We looked for the biaxial strain in the (10-10) plane at which SiC (wurtzite) has a lattice thermal conductivity at 300 K of 684.5 W/(m K), to within 8.0 W/(m K), using PET-OMat-S+D3(BJ) in UPET 0.3.1. The possible settings were -2.25, -1.5, -0.75 and 0 %, and runs were restricted to these.

The search began at −0.75 %. The result was 569.7 W/(m K). Because the value was too low and one run gave no direction, we made a second run at 0 %. It came out at 523.5 W/(m K). Drawing a straight line through the last two results put the target near −2.61 %. The closest setting we could use was −2.25 %. It gave 681.0 W/(m K). This was within the tolerance, so the search ended after three runs.

For reference, all runs are given below in the order in which they were performed.

```
strain (%)	lattice thermal conductivity at 300 K (W/(m K))
-0.75	569.7
0	523.5
-2.25	681.0
```